### Finding a target maximum zone-centre phonon frequency without LO shift among crystals with the half-Heusler structure

This search goes through 12 crystals with the half-Heusler structure until one reaches a maximum zone-centre phonon frequency without LO shift of 261 cm⁻¹ within 6 cm⁻¹. Calculations use LDA in VASP, one candidate at a time.

For all candidates, the mean atomic mass is known in advance:

```
candidate  mean atomic mass (u)
MgAgSb                     84.6
MgNiSb                     68.3
CeTeO                      94.6
CaClF                      31.5
BaClF                      63.9
ZrPtGe                    119.6
LiZnN                      28.8
MgPtSb                    113.7
LuPtBi                    193.0
LiZnAs                     49.1
ZrPtSi                    104.8
NiPtSi                     94.0
```

Earlier results for crystals with the half-Heusler structure show that those with a higher mean atomic mass mostly have a lower maximum zone-centre phonon frequency without LO shift. This guides the choice of the next candidate.

First, CaClF is calculated, giving a maximum zone-centre phonon frequency without LO shift of 280 cm⁻¹.

Above the target, so the search turns to a higher mean atomic mass. LiZnAs, at 49.1 u, yields 339 cm⁻¹.

For LiZnAs, the result moved the wrong way. The mean atomic mass is evidently not the only factor. Since the value is too high, we choose MgAgSb, whose mean atomic mass is higher at 84.6 u. The result is 185 cm⁻¹.

The last two results, on a straight line, reach the target at a mean atomic mass of about 67.1 u. We take MgNiSb (68.3 u), the nearest remaining, and get 263 cm⁻¹.

This is the crystal the search was looking for.